This memo describes a search among 11 crystals of space group P-3m1 for one with a c-axis phonon-limited resistivity at 300 K of 17.3 μΩ cm, within 0.6 μΩ cm. Candidates are calculated one by one with PBEsol in the unnamed code. The table below lists the Drude plasma energy of each candidate, as known from earlier calculations.

| candidate | Drude plasma energy (eV) |
|---|---|
| ZrTi2N3 | 7.1 |
| Ga3Ni2 | 5.5 |
| In3Ni2 | 5.2 |
| Al3Ni2 | 5.4 |
| NiCuSn2 | 7.0 |
| Zr2TaC3 | 5.1 |
| TaNbC2 | 4.7 |
| NbAl2Ru3 | 3.7 |
| HfTi2N3 | 6.8 |
| CaSi2Ge2 | 4.6 |
| W2Mo | 8.0 |

The selection relies on a trend seen in earlier results for crystals of space group P-3m1: those with a higher Drude plasma energy mostly have a lower c-axis phonon-limited resistivity at 300 K.

1. A first calculation, for NiCuSn2, gives 10.1 μΩ cm.
2. Since the result falls short of the target, the next candidate should have a lower Drude plasma energy. This is Ga3Ni2 (5.5 eV), which gives 9.2 μΩ cm.
3. The calculation for Ga3Ni2 runs against the rule of thumb, moving the result away from the target. Other influences besides the Drude plasma energy must be present. The search continues. With the result too low, a candidate with a lower Drude plasma energy is selected, namely CaSi2Ge2 at 4.6 eV. It yields 37.1 μΩ cm.
4. The linear estimate based on the last two results corresponds to a Drude plasma energy of approximately 5.2 eV. The next candidate is therefore In3Ni2, with 5.2 eV, which gives 9.4 μΩ cm.
5. Using a linear estimate from the last two results, the target corresponds to a Drude plasma energy of about 5.0 eV. Zr2TaC3 is closest with 5.1 eV, and its calculation yields 17.4 μΩ cm.

This crystal meets the target of 17.3 μΩ cm within the tolerance and is the one sought.